It is to be determined at which share of Si replaced by Ge the longitudinal speed of sound of Si (diamond) is 5.708 km/s, with a tolerance of 0.200 km/s. MACE-MPA-0 calculations in MACE are used for this. The choice of setting is confined to 0, 25, 62.5, 87.5 and 100 %, as runs cannot be performed anywhere else.

A first run was made at 0 %, giving 8.157 km/s.

Since the first run, at an extreme setting, gave a value that was too high, the settings on one side only are left. The next run is made with 62.5 %, giving 5.642 km/s. The value is accepted, since it falls within the tolerance of the target. The search ends after two runs.